The share of Ge replaced by Sn at which the density of SiGe (zinc blende) reaches 4.227 g/cm³, within 0.030 g/cm³, was sought by calculations at the PET-OMAD-S level with UPET 0.3.1. Only the settings 0, 25, 50, 75 and 100 % can be used for the runs.

Initially, 25 % was used, and 4.131 g/cm³ was obtained. With the value below the target and only one run available, a second point was required. At 75 %, 4.421 g/cm³ was obtained. Drawing a straight line through the last two points yields about 42 % for the target. The next run was therefore performed at 50 %, giving 4.289 g/cm³. The target of 4.227 g/cm³ is bracketed by the results for 25 % and 50 %, two neighbouring settings, yet it is not met within the tolerance by either. Of the two, 50 % comes closest, with 4.289 g/cm³. If a straight line is drawn between the results, the target is reached at about 40 %.